Finding the pressure that gives Ni3Ge (Cu3Au type) a chosen minimum optical phonon frequency

Here the task is to find the pressure that brings the minimum optical phonon frequency of Ni3Ge (Cu3Au type) to 187.39 cm⁻¹, with a tolerance of 1.00 cm⁻¹. The runs are done with PBE in CP2K 2026.2. Keep in mind that the only settings I am able to compute are 0, 4, 8 and 12 GPa.

I begin at 0 GPa, which gives 166.57 cm⁻¹. My first run used a setting at one end of the range, and the value came out too low. That leaves settings on one side only, so I try 8 GPa next, which gives 181.05 cm⁻¹. A linear estimate based on the last two runs points to about 11.5 GPa. At 12 GPa, the nearest available setting, the result is 187.45 cm⁻¹. This is near enough to 187.39 cm⁻¹, and the search is finished.